### Determination of the biaxial strain in the (001) plane at which MnNiF4 (Cmmm) attains a target density

For MnNiF4 (Cmmm), the biaxial strain in the (001) plane giving a density of 4.55 g/cm³, with a tolerance of 0.01 g/cm³, was searched for. The calculations were carried out at the PBEsol level using VASP 6.6.1. For this search, computations are limited to the settings -2, -1, 0, +1 and +2 %.

The starting point was 0 %, for which 4.46 g/cm³ was found.

So far the result is too low. It is known that stretching a crystal usually lowers its density. Accordingly, -1 % is chosen as the next setting, and 4.51 g/cm³ is obtained.

A linear estimate from the two most recent runs gives about -1.8 %. Since -2 % is the nearest available setting, it was used. The result was 4.55 g/cm³.

The target of 4.55 g/cm³ is thus met within the tolerance, and the search is ended after three runs.